**Screening crystals that contain aluminium for a target formation energy**

We search 15 crystals that contain aluminium for one with a formation energy of −2.1258 eV/atom within 0.0800 eV/atom, calculating formation energy with PBE in GPAW for one candidate at a time. Earlier calculations give the volume per atom of each candidate:

```
candidate	structure	volume per atom (Å³)
AlBSbP	Pmm2	19.4
AlCuRu	I4mm	13.3
AlH2F	P4/mmm	10.7
Al7Co4Pt	Pmmm	15.2
AlGa3In2Sb6	P3m1	32.0
Na2Al2SiGe	P4mm	21.4
LaScAl2O6	P4/mmm	10.4
BaLaAl2Ge2	Pmm2	26.1
ScHfAlGa	Imma	18.9
AlNi	C2/m	12.3
Al4As3F3	Cm	18.7
Ta2NbAl9	Fmmm	16.0
AlFeCo2	P4/mmm	11.7
AlInO3	Imma	10.3
AlFeBi2O6	R3	12.3
```

Candidates are ordered using a trend found earlier for crystals that contain aluminium, in which a larger volume per atom mostly goes with a higher formation energy.

For BaLaAl2Ge2, the first candidate, the calculated formation energy is −0.5436 eV/atom. Since the result is too high, the next candidate has a smaller volume per atom. Al7Co4Pt, with 15.2 Å³, gives −0.3980 eV/atom. The value for Al7Co4Pt does not follow the expected dependence on volume per atom. The search proceeds with the remaining candidates. The next candidate, AlInO3, has a smaller volume per atom of 10.3 Å³, chosen because the last result was too high. Its result is −2.1605 eV/atom. The crystal therefore matches the target of −2.1258 eV/atom within tolerance, after three runs.